At which pressure does the lattice parameter b of AlWMo (Imm2) equal 4.227 Å, within 0.005 Å? The question is answered by PBE calculations in VASP. Calculations can be carried out only at the following settings: 0, 4, 8 and 16 GPa.

A first calculation at 0 GPa gives a value of 4.281 Å.
At this stage the result was too high. It is known that pressure usually shortens the lattice parameters. Accordingly, the search moved to 4 GPa, where the calculated value was 4.253 Å.
The straight line through the two most recent points crosses the target at about 7.7 GPa. A run at 8 GPa, the nearest available setting, gives 4.228 Å.
This satisfies the tolerance. In total the search comprised three runs.

The table below lists each run in the sequence in which it was performed.

```
pressure (GPa)  b (Å)
0               4.281
4               4.253
8               4.228
```